Among 10 crystals of three elements, one with a minimum direct gap within 0.10 eV of 2.67 eV is sought. Calculations with r2SCAN+D4 in VASP are run for one candidate at a time. Before these calculations, the crystal structures had been relaxed with PBE+D3(BJ). For each candidate, the table gives the mean atomic mass, which is known beforehand.

```
candidate  structure  mean atomic mass (u)
Al2SeS           R3m                  41.2
Al2SeS          P3m1                  41.2
Sb2TeSe2         R3m                 105.8
InB7N8          Imm2                  18.9
Al4Se3S         P3m1                  47.1
Ga2TeSe          R3m                  86.5
BiSbTe3          R3m                 142.7
AlB5N6         P-62m                  13.8
Rb5PI2        P4/mmm                  89.0
Ga3InTe4        P3m1                 104.3
```

Among crystals of three elements, a higher mean atomic mass has mostly gone with a smaller minimum direct gap in earlier results, and the search uses this as a guide.

1. Starting with Ga3InTe4, the calculation gives 0.66 eV.
2. That is too low, so a crystal with a lower mean atomic mass comes next: Al4Se3S, with 47.1 u. It gives 2.74 eV.

This crystal is the one that was looked for, found after two runs.